Out of 14 crystals with the fluorite structure, we look for a crystal whose density comes to 5.125 g/cm³, allowing 0.400 g/cm³. Its density is computed candidate by candidate with PBE in VASP 6.6.1. The following table gives the known mean atomic mass of each candidate.

| candidate | mean atomic mass (u) |
|---|---|
| VH2 | 18 |
| TiIn2 | 93 |
| TiOs2 | 143 |
| TlSi2 | 87 |
| ScSi2 | 34 |
| GeSn2 | 103 |
| SiPb2 | 147 |
| PdS2 | 57 |
| GaW2 | 146 |
| WSi2 | 80 |
| CsIn2 | 121 |
| GeH2 | 25 |
| NaTe2 | 93 |
| TaRu2 | 128 |

For crystals with the fluorite structure, earlier results suggest that the mean atomic mass and the density tend to rise together: a higher mean atomic mass mostly comes with a higher density. This guides the choice of candidates.

Our first calculation is for GeSn2, and it returns a density of 5.988 g/cm³. That result is too high, so a crystal with a lower mean atomic mass comes next: TiIn2, whose mean atomic mass is 93 u. It gives 6.221 g/cm³. Contrary to the rule of thumb, TiIn2 takes us further from the target. The mean atomic mass evidently does not decide everything, and we carry on. Because the last value is too high, the next candidate should have a lower mean atomic mass. TlSi2, at 87 u, is chosen and yields 5.825 g/cm³. Since the value lies above the target, we turn to a crystal with a lower mean atomic mass, namely WSi2 with 80 u, and obtain 7.819 g/cm³. WSi2 brings the value further from the target, contrary to the guide. The mean atomic mass is therefore not all that counts, and the search continues. Being above the target, the result points toward a lower mean atomic mass, so we calculate PdS2 (57 u) and find 5.321 g/cm³. With that, the search is over, since this crystal matches the target within the tolerance after five runs.